At what biaxial strain in the (010) plane does the volume per atom of Ta3NbN4 (Imm2) reach 10.568 Å³, within 0.010 Å³? Calculations with PBEsol in VASP answer this. Each run must use one of the listed settings. These are -0.5, 0, +0.5 and +1 %.

At 0 %, the first run gives 10.652 Å³. Here the result is too high. It is known that stretching a crystal usually gives it more volume. Following this, we try -0.5 %. It yields 10.566 Å³. It meets the tolerance. In total the search took two runs. Exactly 10.568 Å³ lies at about -0.488 %, interpolated between runs.